Among 11 crystals that contain tin, one is sought whose minimum direct gap is 0.321 eV, within 0.060 eV. Each candidate is calculated in turn, using PBEsol in FLEUR. Before these calculations, the structures were relaxed with rev-vdW-DF2.

For each candidate, the known mean atomic mass is listed below.

```
candidate  structure  mean atomic mass (u)
BaSnO2          P4mm                  72.0
BaSnCl4         R-3m                  66.3
SnPbO2          P4mm                  89.5
SnSe            Cmcm                  98.8
Sn2AsF        Pmn2_1                  82.8
Sn3Se5S         P3m1                  87.0
Sn5Se6S4       P-3m1                  79.7
HfSnSeS3        P3m1                  78.7
MgGe2SnO4       I4mm                  44.0
GeSnTeSe         R3m                  99.5
CdSnO2          P4mm                  65.8
```

The choice is guided by earlier results. For crystals that contain tin, those with a higher mean atomic mass mostly show a smaller minimum direct gap.

BaSnO2 is the first candidate. Its minimum direct gap is 1.185 eV.

This lies above the target. A crystal with a higher mean atomic mass is tried next: Sn3Se5S, at 87.0 u. The result is 0.742 eV.

The result is too high. The next candidate is SnPbO2, with a higher mean atomic mass of 89.5 u. It gives 1.795 eV.

The value for SnPbO2 does not follow the rule of thumb. It moved away from the target. Other factors besides the mean atomic mass matter. The search continues. Since the result lies above the target, the next candidate should have a higher mean atomic mass. The crystal GeSnTeSe, with 99.5 u, gives 0.327 eV.

With 0.327 eV, GeSnTeSe meets the target of 0.321 eV. In total, four runs were needed.